Target: density of 5.57 g/cm³, tolerance 0.20 g/cm³, among 14 crystals of space group I4/mmm. Density is computed per candidate, using LDA in Quantum ESPRESSO 7.5.

Known mean atomic mass for each candidate:

```
candidate  mean atomic mass (u)
Ti2VCN2                   31.12
YRu2Ge2                   87.26
LaNi2Si2                  62.49
VNi3                      56.76
ZrCo2Si2                  53.05
Zr2HfCN2                  66.83
Nb2W                     123.22
WSi2                      80.00
KZn2Al2                   44.76
SrAu2Si2                 107.55
TaAl2                     78.30
ScNi2Si2                  43.70
KCu2BN2                   34.17
Ti2Ag                     67.87
```

Earlier results on crystals of space group I4/mmm show a trend: where mean atomic mass is higher, density is mostly higher. Candidates are chosen with this in mind. Starting with VNi3, the density comes out as 9.03 g/cm³. Result too high. Next candidate KCu2BN2, mean atomic mass 34.17 u, lower than before. Result 5.12 g/cm³. Result too low. Next candidate ScNi2Si2, mean atomic mass 43.70 u, higher than before. Result 5.51 g/cm³. This crystal meets the target within tolerance. The search stops here.